Ag2Au (CdI2 type): adjusting the thickness of a film with (10-11) faces to match a given mean nearest-neighbour distance

In this exercise we ask at which thickness of a film with (10-11) faces the mean nearest-neighbour distance of Ag2Au (CdI2 type) reaches 2.806 Å, within 0.002 Å. We answer it with EAM calculations in LAMMPS 22 Jul 2025. For this exercise, a calculation can be done at 4.8, 7.2, 9.6 and 12 Å, but not in between or beyond these values.

Run one is at 12 Å and yields 2.819 Å. We began at one end of the range and got a value above the target. The search can only continue in one direction now. Trying 9.6 Å gives 2.809 Å. The last step went the right way but not far enough, so we go further to 7.2 Å. This gives 2.805 Å. This is within the tolerance. The answer is 7.2 Å, with 2.805 Å, found after three runs.